## Pressure needed for the target lattice parameter a of Ni3PtSi4 (Pm)

This report tracks a search for the pressure that brings the lattice parameter a of Ni3PtSi4 (Pm) to 5.263 Å within 0.002 Å, using PET-OMat-S in UPET. The available settings are limited to 0, 2.5, 5 and 7.5 GPa.

Starting at 0 GPa gives 5.281 Å. It is known that pressure usually shortens the lattice parameters. With the value too high, the next setting is 2.5 GPa, and it gives 5.264 Å. That lies within tolerance of the target of 5.263 Å. The search ends after two runs.